Candidates for a given surface energy from films that contain platinum

We look for a crystal among 15 films that contain platinum whose surface energy is 2.07 J/m², to within 0.05 J/m². Each candidate is calculated in turn, using PBEsol in Quantum ESPRESSO. Earlier calculations give the mean nearest-neighbour distance for every candidate. The following table lists them.

```
candidate       crystal structure    film  mean nearest-neighbour distance (Å)
PdPt(110)                  P4/mmm   5.8 Å                                 2.70
PtBi2(100)                 I4/mmm   5.1 Å                                 2.86
PtSn4(001)                   Ccce  12.8 Å                                 2.70
CuPtSn2(010)                 Pnnm   3.5 Å                                 2.61
Cu9Au2Pt(0001)              P-3m1  19.2 Å                                 2.58
La2AuPt(010)                 Amm2   7.9 Å                                 2.90
LaNiPtSi2(100)               I4mm   6.3 Å                                 2.47
Ni5Pt(100)                   C2/m  12.2 Å                                 2.47
BaPt(11-20)             NiAs type  10.0 Å                                 2.86
Al3Ni2Pt(100)                Cmmm   8.3 Å                                 2.47
AuPt(101)                  P4/mmm   3.7 Å                                 2.69
Pt2SiGe(010)               Pmc2_1   6.0 Å                                 2.37
CoNiPt2(110)                 Pmmm   8.6 Å                                 2.56
PdPtSi(010)                  Amm2   9.3 Å                                 2.42
ZnPt(001)                   P2_13   9.7 Å                                 2.53
```

Among films that contain platinum, a larger mean nearest-neighbour distance mostly goes with a lower surface energy. The search uses this rule to choose the next candidate.

The calculation for AuPt(101) comes first. It yields 1.60 J/m². The value is below the target. The next candidate needs a smaller mean nearest-neighbour distance. CoNiPt2(110) has 2.56 Å and gives 2.05 J/m². This is the crystal that was looked for. No further candidates need to be checked.